This search went through 9 crystals of space group Cc that contain arsenic to find one with a band gap of 0.60 eV, within 0.06 eV, with the band gap obtained for each candidate in turn from r2SCAN calculations in GPAW.

The known mean atomic mass of each candidate is given below.

```
candidate    mean atomic mass (u)
In2CdSnAs3P                    90
AlIn3As4                       84
AgHgAsS3                       80
Al3Sb2As                       67
LiAsSe2                        60
ZnSnAsP                        72
CdAgAsS3                       65
Nb3AsP2                        69
ZnSiAsP                        50
```

For crystals of space group Cc that contain arsenic, earlier results had shown that the mean atomic mass and the band gap mostly moved in opposite directions, with a higher mean atomic mass giving a smaller band gap. We relied on this when choosing.

First, ZnSiAsP was calculated, giving a band gap of 1.43 eV. That was too high, so a crystal with a higher mean atomic mass came next: CdAgAsS3, whose mean atomic mass was 65 u. It gave 1.93 eV. With CdAgAsS3, the result moved away from the target although the rule of thumb suggested otherwise, so the mean atomic mass was not the only factor at work. The search continued. Because the last result was too high, AlIn3As4, with a higher mean atomic mass of 84 u, was calculated next and gave 0.61 eV. This was the crystal in question, found after three runs.